This section follows a search for the biaxial strain in its plane that gives Ca2CuBr2O2 (single layer) a film height of 5.882 Å, within 0.008 Å, the film height being calculated with PET-OMAD-S in UPET. Only the settings 0, +0.8, +1.6 and +2.4 % are open to calculation, which means that the value in question has to be located within this fixed set.

Starting at 0 %, one obtains 5.941 Å. The search began at an end of the available settings, where the result proved too high. With every remaining option on the opposite side, the natural next step was +0.8 %, and it produced 5.902 Å. The change was in the right direction but fell short, and a run at +1.6 %, further along, gives 5.864 Å. Although the results for +0.8 % and +1.6 %, which are neighbours among the available settings, bracket 5.882 Å, neither falls within the tolerance, and the search closes without success. The closer result belongs to +1.6 %, at 5.864 Å, and a linear interpolation places the target at roughly +1.22 %.